The aim is to find the share of Ga replaced by As at which Sc3Ga3In2N8 (Pm) has a density of 5.28 g/cm³, to within 0.02 g/cm³. I use PBEsol in VASP. Runs are available at 0, 33.3, 66.7 and 100 % and at no other settings.

Starting at 100 %, I get 4.93 g/cm³.

My first run used the setting at one end of the range, and its result came out too low. That leaves only settings on one side, so I ran 33.3 % next, which gives 5.28 g/cm³.

This result lies within the tolerance of the target, and I stop after two runs.